This search looks among 13 crystals of space group P4/mmm for one whose formation energy equals −2.3489 eV/atom, within 0.1000 eV/atom. Candidates are calculated one after the other with PBE in VASP 6.6.1.

Earlier calculations provide the mean nearest-neighbour distance for every candidate, as shown in the following table.

```
candidate    mean nearest-neighbour distance (Å)
Cd2Sn2Te3Se                                 3.04
FeMo                                        2.59
HfTa3O8                                     2.16
ZrNbRu2                                     2.77
NaHgCl2                                     2.85
LuY2ClO4                                    2.34
Ca2RuSnO6                                   2.14
Al2CuRu                                     2.59
SnPb3TeS3                                   3.01
La2AlTlO6                                   2.12
Cs2CdPbCl6                                  2.93
TiTa2VC4                                    2.19
Al2InF9                                     1.88
```

For crystals of space group P4/mmm, earlier results indicate that the formation energy is mostly higher where the mean nearest-neighbour distance is larger. The search uses this to decide which candidate to try.

1. The first crystal to be calculated is Al2CuRu, and the result is −0.5099 eV/atom.
2. The last result exceeds the target, so Al2InF9 is calculated next, with a smaller mean nearest-neighbour distance of 1.88 Å. It gives −3.0748 eV/atom.
3. By a straight line through the two latest results, the target lies near a mean nearest-neighbour distance of 2.08 Å. So next is La2AlTlO6, at 2.12 Å: −2.3487 eV/atom.

With this result inside the tolerance, the crystal is identified, and the workflow stops after three runs.